Which of 13 crystals that contain indium has a shear modulus of 53.2 GPa, within 4.0 GPa? The shear modulus is calculated for one candidate at a time with MACE-MPA-0 in MACE 0.3.16. As a starting point, the table below gives the mean nearest-neighbour distance of each candidate, taken from earlier calculations.

```
candidate            mean nearest-neighbour distance (Å)
AlIn2BSbAs3 (Cm)                                    2.39
Mg3GaInO6 (R3m)                                     1.99
Ga3In2As5 (Imm2)                                    2.53
In3Ag3Sb2 (Pmm2)                                    2.84
Cs4VInP4 (I222)                                     2.82
Ba2LaInCu2O7 (Pmm2)                                 2.17
In2AuSb3 (P-3m1)                                    2.93
In2Fe9GeC3 (P-3m1)                                  2.08
ScAlGaIn3N6 (Cm)                                    2.02
AlIn5P6 (P-4m2)                                     2.54
Sc3AlGaInN6 (Cm)                                    2.17
Al5InN6 (P31m)                                      1.92
GaIn5Sb3As3 (Cm)                                    2.70
```

Among crystals that contain indium, a larger mean nearest-neighbour distance has mostly gone together with a lower shear modulus in earlier results, and the choice of candidates is guided by this.

We start with Ga3In2As5, which gives 25.3 GPa.

With the result below the target, we continue with Ba2LaInCu2O7, whose mean nearest-neighbour distance is smaller at 2.17 Å. It gives 44.4 GPa.

A linear estimate from the last two results places the target near a mean nearest-neighbour distance of 2.00 Å. The closest remaining candidate is Mg3GaInO6 (1.99 Å), which yields 50.5 GPa.

This crystal matches the target of 53.2 GPa within the tolerance and is the one that was looked for.